The target is an ionisation energy of 7.0 eV, with a tolerance of 0.1 eV, and the candidates are 10 sheets that contain iodine. Their ionisation energy is calculated one by one with HSE06 in VASP 6.6.1. The crystal structures used here had been relaxed beforehand with PBE+D3(BJ).

The following table collects the band gap of every candidate, taken from earlier calculations.

\begin{tabular}{lrr}
\hline
candidate & form & band gap (eV) \\
\hline
AgI & single layer & 3.12 \\
Bi2PICl2 & 2 layers & 1.61 \\
LaIO & single layer & 4.82 \\
SbI3 & 3 layers & 2.62 \\
MgI2 & turned 180°, I over I & 4.47 \\
Cd2AsI & single layer & 1.07 \\
CdPbI4 & single layer & 3.17 \\
BiI3 & single layer & 3.31 \\
InAgI4 & single layer & 1.65 \\
CuI & 2 layers & 3.08 \\
\hline
\end{tabular}

For sheets that contain iodine, it is known from earlier results that the band gap and the ionisation energy mostly rise together: those with a larger band gap tend to have a higher ionisation energy. This served as a guide in choosing.

The first candidate is Cd2AsI, and its ionisation energy comes out as 4.6 eV. Since the result lies below the target, the next candidate should have a larger band gap. This is MgI2, with 4.47 eV, and its calculation gives 7.0 eV. This crystal therefore meets the target of 7.0 eV, and no further candidates need to be examined.